# Screening crystals with the Heusler structure for elastic constant C12

Problem: find one of 10 crystals with the Heusler structure with an elastic constant C12 of 125.0 GPa, allowing 5.0 GPa. Calculations use PET-MAD-S 1.6 in UPET, one candidate at a time.

Earlier calculations give the following values of mean nearest-neighbour distance for the candidates.

```
candidate	mean nearest-neighbour distance (Å)
LiInAg2	2.852
AgRu2W	2.672
LaZnHg2	3.124
TaNb2W	2.833
Al2CoRu	2.521
Li2AlTl	2.842
TiNbRu2	2.712
RuWGe2	2.651
TaWMo2	2.766
Sr2AuP	3.248
```

For crystals with the Heusler structure, earlier results indicate that the elastic constant C12 is mostly lower where the mean nearest-neighbour distance is larger. The choice of candidates follows this trend.

A first calculation, for Li2AlTl, yields an elastic constant C12 of 31.5 GPa. This is too low, so a crystal with a smaller mean nearest-neighbour distance is tried next: Al2CoRu, whose mean nearest-neighbour distance is 2.521 Å. It gives 126.0 GPa. The result meets the target of 125.0 GPa, so this is the crystal that was looked for.